### Searching crystals of four elements for a chosen band gap

Among 14 crystals of four elements, one with a band gap of 0.99 eV is sought. The tolerance is 0.10 eV. Calculations run one by one with GPAW and PW91. These calculations start from structures relaxed with PBEsol. For each candidate, the mean atomic mass is known in advance:

| candidate | structure | mean atomic mass (u) |
|---|---|---|
| TaNbAg2O6 | R3 | 59 |
| ZnCdC2O6 | R-3 | 30 |
| Ni3PtSi3Ge | Pm | 66 |
| Ca2TiSiO6 | P4/mmm | 25 |
| ScIn3Cd2O8 | R-3m | 53 |
| TiVMo2N4 | P-6m2 | 43 |
| YSc2Ga3N6 | Cm | 39 |
| GaInSbN | Pmm2 | 80 |
| TiAl3Ni3Mo | R3m | 50 |
| ZrSnPb2O6 | I4mm | 72 |
| HfTi2SiO8 | P2/m | 36 |
| ZrSi5Ge4C2 | Pm | 46 |
| RbLiMgF4 | P4/mmm | 28 |
| HfTi2SiO8 | Pmm2 | 36 |

This search draws on earlier results for crystals of four elements. In those, the band gap was mostly smaller when the mean atomic mass was higher. The next candidate is chosen accordingly. The first candidate is HfTi2SiO8 (Pmm2). Its band gap comes out as 1.69 eV. The target is lower. Hence ZrSi5Ge4C2 is tried, whose mean atomic mass is higher at 46 u. Its value is 0.00 eV. The linear estimate from the last two results is a mean atomic mass of roughly 40 u. YSc2Ga3N6, with 39 u, is the closest of those left, and its result is 0.99 eV. This crystal meets the target of 0.99 eV. The search ends here.